Matching a set longitudinal speed of sound among crystals that contain zirconium

Target: a longitudinal speed of sound of 6.07 km/s, within 0.05 km/s, among 11 crystals that contain zirconium. Candidates are run one by one with SevenNet-0 in SevenNet 0.13.0. The mean atomic mass of each candidate is already known:

```
candidate    structure  mean atomic mass (u)
ZrCoNiSi2        I-4m2                 53.00
ZrGeO4           I-4m2                 37.98
CaZrO2F2           R3m                 33.55
ZrHf4Al3         P-6m2                110.77
ZrSiC2            P3m1                 35.83
YSc3ZrHfO10         Cm                 40.84
ZrHf3O8           Immm                 62.89
ZrHfNbN3          P3m1                 67.44
Zr3HfO8             P2                 48.35
ZrWC2            P-6m2                 74.77
BaZr2SnO6         Pmm2                 53.45
```

Among crystals that contain zirconium, a higher mean atomic mass has mostly gone with a lower longitudinal speed of sound in earlier results, and the choice follows this.

Calculated first, ZrHf3O8 has a longitudinal speed of sound of 6.21 km/s. The result exceeds the target, so the search moves to a higher mean atomic mass: ZrWC2 (74.77 u) yields 6.08 km/s. This crystal is the one looked for, found after two runs.